A search was made among 11 crystals that contain tin for a band gap of 4.02 eV, within 0.20 eV, with each candidate calculated in turn using HSE06 in VASP. The atomic positions and cell shapes were taken from an earlier relaxation with PBE. For all candidates, the mean atomic mass was available beforehand. The values are listed below.

```
candidate              mean atomic mass (u)
Ti3Sn3N8 (P-6)                           44
SrSnN2 (P4/nmm)                          59
Si3Sn (Pmn2_1)                           51
LaTaSn2O6 (C2/m)                         65
Si2GeSn (P-4m2)                          62
Hf2SiSnO8 (Cmm2)                         53
SiGe2Sn3O12 (P2)                         40
Ge3SnTe2Se2 (Pm)                         94
SiGe2Sn (P3m1)                           73
Mg2SiSnO6 (R3)                           29
ZrPdSn (half-Heusler)                   105
```

For crystals that contain tin, previous results indicated that the mean atomic mass and the band gap mostly moved in opposite directions, those with a higher mean atomic mass having a smaller band gap. This informed the selection. The first candidate was Si3Sn, whose band gap came out as 0.75 eV. As the value fell short of the target, the next candidate was Mg2SiSnO6, whose mean atomic mass was lower at 29 u. The result was 5.07 eV. A straight line through the last two results put the target at a mean atomic mass of about 34 u. Of the candidates left, SiGe2Sn3O12 came nearest, at 40 u, and it gave 4.03 eV. The value agreed with the target of 4.02 eV, so this crystal was taken as the one sought.